This workflow looks for the pressure that brings the density of RbLuAsI (R3m) to 6.50 g/cm³, allowing a deviation of 0.03 g/cm³, and answers the question with PBEsol calculations in VASP. Calculations are limited to a fixed set of settings, namely 0, 1, 2 and 4 GPa.

The search begins at 0 GPa, where the calculation gives 5.83 g/cm³. The latest result is too low. The next setting is taken from the side indicated by the fact that pressure raises the density, so the search proceeds to 1 GPa, where the value is 6.02 g/cm³. The linear estimate from the last two runs is about 3.5 GPa. Taking the nearest available setting, 4 GPa, the calculation gives 6.49 g/cm³. With this, the target of 6.50 g/cm³ is met within the tolerance, and no further runs are needed.